For Al2Ni (P-3m1), the thickness of a film with (11-20) faces is sought at which the mean nearest-neighbour distance comes to 2.360 Å, within 0.002 Å. Each run is a calculation with PBEsol in VASP 6.6.1. The set of settings at which calculations were possible is limited to 5.6, 7, 8.3 and 9.7 Å.

At 8.3 Å, the initial run yields 2.396 Å. The value lies above the target. To establish the direction in which to proceed, a second run is made at 9.7 Å, with the result 2.402 Å. The last step moved the value away from the target, so the next calculation is made on the other side, at 7 Å. It gives 2.388 Å. The direction was correct but the step too small. A further run at 5.6 Å yields 2.361 Å. This meets the target: at 5.6 Å, the value is 2.361 Å.